### Search of crystals that contain tungsten for a specified value of density

This section describes a search among 12 crystals that contain tungsten for one whose density equals 5.68 g/cm³, within 0.50 g/cm³. Each candidate is calculated individually with MACE-MPA-0 in MACE. The table below gives the known mean atomic mass of every candidate.

\begin{tabular}{lrr}
\hline
candidate & structure & mean atomic mass (u) \\
\hline
TaCrWP3 & P3m1 & 85.0 \\
W2MoSi5Ge & Cm & 75.2 \\
W3Mo & Cmmm & 161.9 \\
WMoO6 & I4/mmm & 47.0 \\
Al2W & P6\_3/mmc & 79.3 \\
VW & I4\_1/amd & 117.4 \\
TiNb2WC4 & P3m1 & 58.2 \\
NbW2Mo2 & Fmmm & 130.5 \\
TiAl4W & F-43m & 56.6 \\
VWN2 & P4/mmm & 65.7 \\
WMo3O12 & P4 & 41.5 \\
AgW4 & I4/mmm & 168.6 \\
\hline
\end{tabular}

For crystals that contain tungsten, previous results indicate that the density is mostly higher where the mean atomic mass is higher. The next candidate is chosen on this basis.

For Al2W, the first crystal considered, the calculation gives 7.67 g/cm³. The target has been exceeded, which calls for a lower mean atomic mass. The next candidate is TiNb2WC4, with 58.2 u, and the result is 7.60 g/cm³. The value lies above the target. The search therefore moves to WMo3O12, whose mean atomic mass of 41.5 u is lower, and obtains 4.75 g/cm³. From the last two results, a linear estimate indicates a mean atomic mass of approximately 46.9 u. The next candidate is therefore WMoO6 (47.0 u), with the result 5.44 g/cm³. The value agrees with the target of 5.68 g/cm³ within the tolerance, so this crystal is the one being looked for.